### Density of states near the Fermi level of LaZnNi4 (P-6m2) as a function of share of Ni replaced by Co

For LaZnNi4 (P-6m2), the share of Ni replaced by Co is sought that gives a density of states near the Fermi level of 1.09 states/eV per atom to within 0.02 states/eV per atom. Each setting is evaluated with PBE in SIESTA. The geometries come from an earlier relaxation with PBEsol. Runs can be carried out at 12.5, 50, 75 and 100 %, and at no other settings.

At 12.5 %, the initial calculation yields 0.90 states/eV per atom.

Because the opening run at the extreme end of the range already produced a value below the target, the search could move in one direction only. At 75 % the result was 1.06 states/eV per atom.

The last step moved in the right direction but not far enough. A run further on, at 100 %, gives 1.14 states/eV per atom.

The target 1.09 states/eV per atom falls between the results for 75 % and 100 %, which are adjacent settings. Both miss the tolerance. Closest: 75 %, at 1.06 states/eV per atom. A straight line between the two results crosses the target near 84 %.